Calculations with PBE in VASP determine at which biaxial strain in the (0001) plane the minimum optical phonon frequency of AlN (wurtzite) reaches 231.3 cm⁻¹ within 0.5 cm⁻¹. The accessible settings are limited to -1.5, -0.75, 0, +0.75 and +1.5 %.

The calculation at 0 % comes first and gives 237.2 cm⁻¹. This is too high, and one run does not show which way to go, so a second run is made at +1.5 %. It gives 242.2 cm⁻¹. A linear estimate from the last two runs puts the target at about −1.77 %. The nearest setting available is −1.5 %, which gives 231.4 cm⁻¹. The target of 231.3 cm⁻¹ is thus met within tolerance, after three runs.